The task was to find, by calculation with PET-MAD-S 1.6+D3(BJ) in UPET 0.3.1, the biaxial strain in the (0001) plane at which NaCoO2 (R-3m) has a mean nearest-neighbour distance of 2.0015 Å within 0.0020 Å. I should say that runs are possible at -2, -1, 0, +1 and +2 % and at nothing in between.

The first run, at 0 %, gave 2.0187 Å. The value so far is too high. Since stretching a crystal usually moves its atoms apart, the next setting belongs on the side that corrects this, so I tried -2 %, which gives 2.0008 Å.

This result is close enough to 2.0015 Å, so no further runs are needed. The search took two runs in total. An interpolation between the runs suggests that exactly 2.0015 Å would be reached near -1.92 %.